**Search among crystals of space group R3m for a specified density**

For 11 crystals of space group R3m, the density is computed one by one with PBE using VASP 6.6.1, until a value of 7.7 g/cm³ within 0.2 g/cm³ is found.

Each candidate is listed with its mean atomic mass, which is known beforehand.

| candidate | mean atomic mass (u) |
|---|---|
| ZnSnBiSb | 128.7 |
| SnPbO2 | 89.5 |
| Si9Ge5 | 44.0 |
| GeSb2P2I2 | 90.3 |
| V4SeS7 | 42.3 |
| SiSn3 | 96.1 |
| Mg2Zn2HgTe5 | 101.8 |
| Ti2InNi2P | 59.8 |
| Fe2SbAsO6 | 40.4 |
| Al3Ga4P7 | 41.2 |
| AlInBi2 | 139.9 |

Among crystals of space group R3m, those with a higher mean atomic mass have mostly been found to have a higher density as well. The choice is guided accordingly.

1. Starting with V4SeS7, the result is 3.9 g/cm³.
2. Too low a value calls for a higher mean atomic mass, and ZnSnBiSb, with 128.7 u, is calculated next, yielding 7.6 g/cm³.

The search is ended here, since this crystal is the one sought. It was found after two runs.